Target volume per atom of In4Sb3N (P-43m): scan over share of In replaced by Al

The question was at which share of In replaced by Al the volume per atom of In4Sb3N (P-43m) would come to 26.123 Å³, with a tolerance of 0.300 Å³. Calculations with r2SCAN in VASP were used to answer it. Calculations were possible only at 0, 25, 50, 75 and 100 %, so the search was restricted to these settings.

Starting at 100 %, the calculation returned 23.069 Å³. The opening run sat at one end of the range of settings, and its result was too low. That left settings on one side only, and the run at 50 % that followed gave 26.002 Å³. That result was close enough to 26.123 Å³, so the search stopped after two runs.